Selecting one of the crystals of space group I-4m2 by its maximum zone-centre phonon frequency without LO shift

We looked for a crystal with a maximum zone-centre phonon frequency without LO shift of 294.3 cm⁻¹, within 20.0 cm⁻¹, among 11 crystals of space group I-4m2. Each candidate was calculated in turn with PBEsol in SIESTA.

Earlier calculations had already given the mean nearest-neighbour distance for every candidate. These values are collected below.

| candidate | mean nearest-neighbour distance (Å) |
|---|---|
| NiCu2Ag | 2.598 |
| Ga3As2P | 2.426 |
| Sn4Pb | 2.868 |
| Al3As2P | 2.429 |
| GeBi2Te4 | 3.008 |
| Cd2HgS3 | 2.534 |
| In3As2P | 2.612 |
| In2BSb3 | 2.604 |
| HfTiO4 | 1.979 |
| AlGa2Sb3 | 2.667 |
| NbRuO4 | 1.995 |

In choosing among the candidates, use was made of earlier results for crystals of space group I-4m2: those with a larger mean nearest-neighbour distance had mostly shown a lower maximum zone-centre phonon frequency without LO shift. Starting with NbRuO4, the calculation gave 606.5 cm⁻¹. This was too high, so a crystal with a larger mean nearest-neighbour distance was taken next: Cd2HgS3, whose mean nearest-neighbour distance was 2.534 Å. It gave 291.7 cm⁻¹. With this, the crystal in question had been found, and the search concluded.